Searching over the shear strain between [100] and [001] for a chosen mean nearest-neighbour distance of Ga4P3N (P-4m2)

At what shear strain between [100] and [001] does Ga4P3N (P-4m2) get a mean nearest-neighbour distance of 2.2093 Å, within 0.0010 Å? Calculations with r2SCAN in the unnamed code answer that. Runs were only possible at 0, +2.25, +4.5 and +6.75 %, so the answer is limited to those points.

First try: 0 %, which gives 2.2330 Å. With the first run at the end of the range already too high, the search could only move one way. Running +2.25 % gave 2.2255 Å.

From a linear estimate through the last two runs, the target should be near +7.1 %. The closest available setting, +6.75 %, gives 2.2096 Å. With that, the target is met within tolerance and no further runs are needed.